The target for PtSnSe2S2 (single layer) is a minimum direct gap of 1.59 eV, within 0.01 eV. The setting to find is the strain along the line at right angles to a shortest lattice vector under uniaxial stress, and r2SCAN calculations in VASP are used for it. Only a fixed set of settings can be run here: 0, +0.5, +1 and +2 %.

At 0 %, the result is 1.64 eV. We started at the end of the range, and the result came out too high. That leaves settings on one side only. Next is +0.5 %, which gives 1.61 eV. A linear estimate from the last two points puts the target near +0.83 %. We run the closest available setting, +1 %, and get 1.59 eV. Close enough to the target of 1.59 eV. The search ends after three runs.